# Identification of a crystal with a given degree of spin polarisation near the Fermi level among crystals that contain samarium

For 9 crystals that contain samarium, the degree of spin polarisation near the Fermi level is not yet known. The crystal that reaches 72.54 %, within 1.00 %, is located by calculating the candidates successively with PBEsol in FLEUR MaX-R8.1. These calculations start from structures that had been relaxed with PBE.

As a guide, the table below gives the mean atomic mass, which is known for every candidate:

| candidate | structure | mean atomic mass (u) |
|---|---|---|
| SmAl2Pd2 | I4/mmm | 83.43 |
| SmCuBiO4 | I4mm | 69.55 |
| SmY2ClO4 | P4/mmm | 53.45 |
| SmGa2Pd2 | I4/mmm | 100.53 |
| LiSmHg2 | Heusler | 139.62 |
| SmZn2Pd2 | I4/mmm | 98.79 |
| CaSm | R-3m | 95.22 |
| LaSm | R-3m | 144.63 |
| SmO | rock salt | 83.18 |

For crystals that contain samarium, previous results indicate that the degree of spin polarisation near the Fermi level is mostly lower where the mean atomic mass is higher. The choice of the next candidate is based on this trend.

For LiSmHg2, the first candidate, the calculation yields 67.54 %. As the result falls short of the target, the next candidate should have a lower mean atomic mass. SmGa2Pd2, with 100.53 u, gives 73.11 %. For SmGa2Pd2 the result, 73.11 %, is within the required tolerance. The search is complete after two runs.